Among 10 crystals that contain tellurium, one with a bulk modulus of 76.3 GPa (within 0.9 GPa) is sought. Candidates are calculated one after the other with r2SCAN in GPAW 26.7.0.

Values of volume per atom known from earlier calculations are listed below for each candidate:

```
candidate    structure  volume per atom (Å³)
ZnCd3Te3S         Amm2                 30.72
ZnTe            P6_422                 25.67
ZnCdTe2           P3m1                 31.63
AlTe         rock salt                 24.86
AgInTe2          P-4m2                 33.82
Al3CuAs2Te2      P-4m2                 25.07
PdTe2             Pa-3                 24.61
LaTe         CsCl type                 30.63
ZnCdTeSe          Pmm2                 28.45
LiGaHg2Te4         I-4                 32.45
```

Since earlier results for crystals that contain tellurium show that a lower bulk modulus is mostly found together with a larger volume per atom, the candidates were chosen accordingly.

ZnTe was calculated first and gives 54.3 GPa. To bring the result up, PdTe2 was tried, having a smaller volume per atom of 24.61 Å³. It gives 76.0 GPa. The result lies within tolerance, so this is the crystal being searched for.